To find a crystal with a maximum zone-centre phonon frequency without LO shift of 556 cm⁻¹ within 20 cm⁻¹ among 13 crystals that contain barium, candidates are calculated one after another with MACE-MPA-0 in MACE.

The table below lists the mean nearest-neighbour distance of every candidate, taken from earlier calculations.

```json
[
  {"candidate": "BaCaTi2O6", "structure": "R3m", "mean nearest-neighbour distance (Å)": 2.025},
  {"candidate": "KBa3Ru2O9", "structure": "P6_3/mmc", "mean nearest-neighbour distance (Å)": 2.169},
  {"candidate": "BaFe2SbP", "structure": "I4mm", "mean nearest-neighbour distance (Å)": 2.490},
  {"candidate": "BaSrRuPbO6", "structure": "I-4", "mean nearest-neighbour distance (Å)": 2.159},
  {"candidate": "BaGeO3", "structure": "cubic perovskite", "mean nearest-neighbour distance (Å)": 2.154},
  {"candidate": "Ba2ZrNbO6", "structure": "Fm-3m", "mean nearest-neighbour distance (Å)": 2.255},
  {"candidate": "Ba2SrHf3O9", "structure": "P-3m1", "mean nearest-neighbour distance (Å)": 2.261},
  {"candidate": "Ba3Nb2PbO9", "structure": "P-3m1", "mean nearest-neighbour distance (Å)": 2.205},
  {"candidate": "Ba3HfSn2O9", "structure": "P4/mmm", "mean nearest-neighbour distance (Å)": 2.264},
  {"candidate": "BaZrAl2O6", "structure": "R32", "mean nearest-neighbour distance (Å)": 2.019},
  {"candidate": "Ba2RuBO6", "structure": "Fm-3m", "mean nearest-neighbour distance (Å)": 2.045},
  {"candidate": "BaScSiGe", "structure": "Amm2", "mean nearest-neighbour distance (Å)": 2.792},
  {"candidate": "Ba4BiPSe", "structure": "I4mm", "mean nearest-neighbour distance (Å)": 3.130}
]
```

The choice is guided by earlier results for crystals that contain barium: in these, a larger mean nearest-neighbour distance mostly comes with a lower maximum zone-centre phonon frequency without LO shift.

The first candidate is BaGeO3, with a maximum zone-centre phonon frequency without LO shift of 398 cm⁻¹. With the result below the target, the search moves to a smaller mean nearest-neighbour distance and takes BaZrAl2O6 (2.019 Å), which gives 730 cm⁻¹. From a linear estimate, the target should correspond to a mean nearest-neighbour distance of about 2.090 Å. Next is Ba2RuBO6, whose mean nearest-neighbour distance of 2.045 Å is nearest to that, giving 566 cm⁻¹. This is the crystal that matches 556 cm⁻¹, found after three runs.